Choice of pressure for a target lattice parameter a in Ni3Ge (Cu3Au type)

For Ni3Ge (Cu3Au type), the lattice parameter a is to be brought to 3.5054 Å, within 0.0020 Å, by choice of pressure. Each run is a calculation with SCAN in VASP. Admissible settings: 0, 2, 4, 6 and 8 GPa. No intermediate values can be computed.

A first calculation at 0 GPa returns 3.5157 Å. The current result is too high. It is known that pressure usually shortens the lattice parameters. The search therefore moves to 2 GPa, which yields 3.5065 Å. This meets the target 3.5054 Å within the tolerance. The search ends, having taken two runs.